This section looks for the biaxial strain in the (001) plane that gives AlIn7N8 (Pm) a mean nearest-neighbour distance of 2.0825 Å, allowing a tolerance of 0.0009 Å. The calculations were carried out with PET-OMAD-S in UPET. It should be said that runs could only be carried out at -1, -0.5, 0, +0.5 and +1 %, and no intermediate settings were considered.

The search began with a run at +1 %, giving 2.0953 Å. It is known that stretching a crystal usually moves its atoms apart. As the result up to this point was too high, this pointed towards +0.5 %, which gave 2.0908 Å.

A linear estimate from the last two runs puts the target at roughly -0.42 %, so the next run was at -0.5 %, the closest setting available. It gives 2.0822 Å. The result is within the tolerance of the target, so the search finished after three runs.